**Adjusting the strain along [010] under uniaxial stress to set the minimum direct gap of In2Ge2O7 (C2/m)**

The task here is to find the strain along [010] under uniaxial stress at which the minimum direct gap of In2Ge2O7 (C2/m) comes to 1.95 eV, within 0.01 eV. We answer it by calculation with PBEsol+D3(BJ) in GPAW. Before these calculations were made, the structures were relaxed with PBEsol, a different method. We are restricted to the settings -2, -1, 0, +1 and +2 %, since these are the only ones for which calculations can be run.

A first calculation at 0 % yields 2.00 eV. Too high, then. To learn which way the value moves, a second run is made at -2 %, yielding 2.05 eV. Drawing a straight line through the last two results, we expect the target at about +2.0 %. The closest setting we can use is +2 %. It gives 1.95 eV. This is close enough to the target, and no further run is needed.

The following table summarizes the runs just described, listed in the order in which they were made.

| strain (%) | minimum direct gap (eV) |
|---|---|
| 0 | 2.00 |
| -2 | 2.05 |
| 2 | 1.95 |